This search asks which pressure gives MnGeO3 (R3c) a density of 5.79 g/cm³, within 0.02 g/cm³. The calculations are done with PET-OMat-S in UPET 0.3.1. Runs can be done at 0, 2.5, 5, 7.5 and 10 GPa, but not at any setting in between or beyond.

Our starting point is 2.5 GPa, which gives 5.70 g/cm³.

The value we have is too low, and we know that pressure raises the density. That points us to 7.5 GPa. This run gives 5.86 g/cm³.

From a straight line through the two latest results, the target should be reached at about 5.3 GPa. Running at 5 GPa, the nearest option, gives 5.78 g/cm³.

That falls close enough to 5.79 g/cm³, and the search is done.